The task is to find the strain along [0001] under uniaxial stress that gives MgZnO2 (R-3m) a transverse strain of 0.504 % within 0.050 %. Each run is a PBEsol calculation in VASP 6.6.1. Runs are restricted to the following settings: -2, -1, +1 and +2 %.

The first run is at +1 % and gives -0.236 %. So far the value is too low. The next setting follows from the fact that a crystal that is stretched in one direction usually shrinks across it, which points to -2 %. Its result is 0.502 %. The value is acceptably close to 0.504 %, so no further runs are needed.